Screening crystals of space group Imm2 for maximum zone-centre phonon frequency without LO shift

Calculations with MACE-MPA-0 in MACE, carried out for one candidate at a time, are used to find which of 9 crystals of space group Imm2 has a maximum zone-centre phonon frequency without LO shift of 331.24 cm⁻¹ within 20.00 cm⁻¹. Earlier calculations give the bulk modulus of each candidate, as listed in the following table.

| candidate | bulk modulus (GPa) |
|---|---|
| TiTaN2 | 329.3 |
| Si4SnC5 | 194.9 |
| Mg3CdSn2O8 | 127.8 |
| Ga3In2As5 | 55.9 |
| Al2GaAsN2 | 118.7 |
| Mg2SiH2O5 | 68.9 |
| Ga5Sb4As | 49.1 |
| La2Al2GaAs | 68.9 |
| SrZn2Si2 | 57.2 |

In earlier work on crystals of space group Imm2, crystals with a higher bulk modulus were mostly found to have a higher maximum zone-centre phonon frequency without LO shift. The search uses this tendency to select candidates.

The initial calculation, for Si4SnC5, yields 813.66 cm⁻¹.

As the result exceeds the target, the next candidate has a lower bulk modulus. This is Mg3CdSn2O8, at 127.8 GPa, which gives 643.34 cm⁻¹.

Since the result is too high, Al2GaAsN2 is chosen next for its lower bulk modulus (118.7 GPa). Its calculation yields 559.70 cm⁻¹.

A result above the target calls for a crystal with a lower bulk modulus. The next candidate, La2Al2GaAs (68.9 GPa), gives 344.97 cm⁻¹.

This crystal thus meets the target of 331.24 cm⁻¹ within the tolerance and ends the search after four runs.